This search aims to identify, among 13 crystals of space group I-4, one whose Debye temperature equals 618 K within 30 K. The Debye temperature of each candidate is computed individually with PBEsol in VASP 6.6.1.

The table below lists the mean nearest-neighbour distance of each candidate, as obtained in earlier calculations.

| candidate | mean nearest-neighbour distance (Å) |
|---|---|
| AlNO4 | 1.4406 |
| LiGaHg2Te4 | 2.6862 |
| AlInHgSe4 | 2.4738 |
| BNO4 | 1.3962 |
| Al2GaBN4 | 1.7256 |
| AlPO4 | 1.5681 |
| GaInCdSe4 | 2.4830 |
| In5AsP4 | 2.5541 |
| TiSiO4 | 1.6553 |
| WMoPb2O8 | 1.9234 |
| AlAsO4 | 1.7061 |
| YTaGe2O8 | 1.8417 |
| Ca2WMoO8 | 1.8959 |

For crystals of space group I-4, the Debye temperature is mostly lower where the mean nearest-neighbour distance is larger, according to earlier results. This relation informs the selection. The first candidate is AlInHgSe4, with a calculated Debye temperature of 186 K. This is below the target, so a crystal with a smaller mean nearest-neighbour distance is taken next. The choice is Al2GaBN4, whose mean nearest-neighbour distance is 1.7256 Å, and it gives 916 K. A linear estimate through the last two points indicates a mean nearest-neighbour distance of about 2.0310 Å for the target. The remaining candidate nearest to this is WMoPb2O8, at 1.9234 Å, which gives 251 K. On a linear estimate from the last two results, the target corresponds to a mean nearest-neighbour distance of about 1.8142 Å. The nearest remaining candidate is YTaGe2O8, with 1.8417 Å. It gives 526 K. The search is concluded without a match. On the basis of the results so far and the rule guiding the search, the desired crystal should have a mean nearest-neighbour distance between 1.7256 Å and 1.8417 Å, yet none of the untried candidates falls within that interval. The closest result was that of YTaGe2O8, at 526 K.